Searching crystals that contain aluminium for a given band gap

A crystal is sought among 10 crystals that contain aluminium whose band gap lies within 0.100 eV of 3.351 eV. The candidates are calculated in turn with r2SCAN+rVV10, run in the unnamed plane-wave code. Earlier calculations have already determined the mean nearest-neighbour distance of each candidate. These values are listed here.

| candidate | structure | mean nearest-neighbour distance (Å) |
|---|---|---|
| Al3Pt2 | P-3m1 | 2.51 |
| CrAlCl2O2 | Pmm2 | 2.05 |
| AlIn3O6 | R3 | 1.99 |
| Al6AsN5 | R32 | 1.86 |
| AlSnTe3 | P-31m | 2.77 |
| Ba2NbAlO6 | Fm-3m | 2.14 |
| AlGaIn2O6 | R3 | 1.95 |
| LaTa2AlS8 | Cm | 2.33 |
| AlB2N3 | Fmm2 | 1.51 |
| Al3As2P | Imm2 | 2.40 |

For crystals that contain aluminium, earlier results suggest that a larger mean nearest-neighbour distance usually comes with a smaller band gap, so the choice follows that trend. The first candidate is Al6AsN5. Its band gap comes out as 1.052 eV. This is too low, so a crystal with a smaller mean nearest-neighbour distance is taken next: AlB2N3, with 1.51 Å. It gives 3.382 eV. Since this value is within the tolerance of the target, the crystal is the one sought, found after two runs.